### Finding the biaxial strain in the (0001) plane that gives Rh2W2C (R-3m) a chosen density

At what biaxial strain in the (0001) plane does the density of Rh2W2C (R-3m) reach 15.31 g/cm³, within 0.02 g/cm³? We answer this with calculations using PET-OMAD-S in UPET 0.3.1. Only the following settings are available for runs: -2.25, -1.5, -0.75 and 0 %.

Starting at -1.5 %, we find 15.47 g/cm³.
Because stretching a crystal usually lowers its density, a result that is too high points toward -0.75 %. Running at -0.75 %, we obtain 15.32 g/cm³.
This result is close enough to the target of 15.31 g/cm³, and we stop here after two runs.